# Finding the biaxial strain in the (110) plane that gave Zr2SiGeO8 (I-4m2) a set mean nearest-neighbour distance

Aim of this series: the biaxial strain in the (110) plane giving Zr2SiGeO8 (I-4m2) a mean nearest-neighbour distance of 1.7876 Å within 0.0006 Å, found from runs with SevenNet-l3i5 in SevenNet. We could run the calculations at -1, 0, +1 and +2 %, and at no other settings.

Run 1 was made at 0 % and gave 1.7794 Å. Since the value was too low and stretching a crystal usually moves its atoms apart, the setting was moved to +2 %. That run gave 1.7880 Å.

That met the target within the tolerance. The search was closed after two runs. Between the runs, interpolation gave about +1.91 % as the setting for exactly 1.7876 Å.